A target formation energy among crystals of space group R-3m that contain chlorine

The goal is to find, among 11 crystals of space group R-3m that contain chlorine, a crystal with a formation energy of −1.8477 eV/atom. A deviation of 0.0700 eV/atom is accepted. The formation energy of each candidate is computed separately with PBEsol in CP2K.

The candidates and their volumes per atom, known from earlier calculations, are shown in the table below.

| candidate | volume per atom (Å³) |
|---|---|
| Cs4TaGaCl12 | 30.4 |
| CaPbCl4 | 26.6 |
| Au2ICl | 23.0 |
| Cs4TiGeCl12 | 30.2 |
| Cu2ICl | 19.3 |
| Cu2H3ClO3 | 10.5 |
| Ba2NCl | 27.8 |
| Cs4GaPCl12 | 29.7 |
| Cs4NbGaCl12 | 30.2 |
| Cs4HfGeCl12 | 30.7 |
| Cs4VGaCl12 | 29.2 |

Among crystals of space group R-3m that contain chlorine, a larger volume per atom mostly goes with a lower formation energy. The search uses this rule to choose the next candidate.

The search begins with Cs4TiGeCl12, which gives a formation energy of −1.7537 eV/atom.

The value is above the target. The next candidate needs a larger volume per atom. Cs4HfGeCl12 has 30.7 Å³ and gives −1.8456 eV/atom.

This matches the target of −1.8477 eV/atom within the tolerance. It is the crystal that was sought.